Biaxial strain in the (001) plane as a control on the volume per atom of NbBiBr8 (C2/m)

The aim here is to find the biaxial strain in the (001) plane at which NbBiBr8 (C2/m) attains a volume per atom of 31.5 Å³, to within 0.1 Å³. The volume per atom is computed with PBE+D3(BJ) in GPAW 26.7.0. Calculations are available only at the following settings: -1.5, -0.75, 0, +0.75 and +1.5 %.

The first run, at 0 %, gives 32.2 Å³. The current value is too high, and the physics offers a clear guide here: stretching a crystal usually gives it more volume. Following this, the search turns to -0.75 %, where the value is 31.8 Å³. From a linear estimate based on the last two runs, the target should lie near -1.31 %. A run at the nearest available setting, -1.5 %, gives 31.5 Å³. That result is close enough to the target, so no further runs are needed. In total the search took three runs.